The aim is a volume per atom of 10.29 Å³ for TaNb2VN4 (R3m), within 0.01 Å³, and the setting to vary is the pressure. Each run is an SCAN calculation in VASP 6.6.1. For this question I work with the settings 0, 1.5, 3 and 4.5 GPa only, because those are the ones at which a run can be done.

My first calculation is at 3 GPa. It gives 10.23 Å³.

The current result is too low. I use the fact that pressure lowers the volume per atom, so 1.5 GPa is the natural next step. It gives 10.29 Å³.

That is within the tolerance, so I stop here.